Here the pressure is varied until the calculated band gap of V2ZnO6 (C2) lies within 0.01 eV of 3.48 eV. All runs use HSE06+D3(BJ) in the unnamed code. The structures used here were relaxed beforehand with PBEsol, a separate method from the one used for the properties. No runs can be made between the listed settings, which are 0, 5, 10, 15 and 20 GPa.

The search begins at 0 GPa, where the calculation gives 4.10 eV. With the starting setting at the edge of what is available and its result above the target, the search can only proceed in one direction. It moves to 10 GPa, where the calculation returns 3.45 eV. Since the results at 0 GPa and 10 GPa bracket the target, the workflow continues at 5 GPa, which lies between them, and obtains 3.52 eV. Because the results for the neighbouring settings 5 GPa and 10 GPa bracket the target of 3.48 eV without either lying within the tolerance, no setting is selected. The nearer one is 10 GPa, which gives 3.45 eV. A straight line through both results meets the target at approximately 7.9 GPa.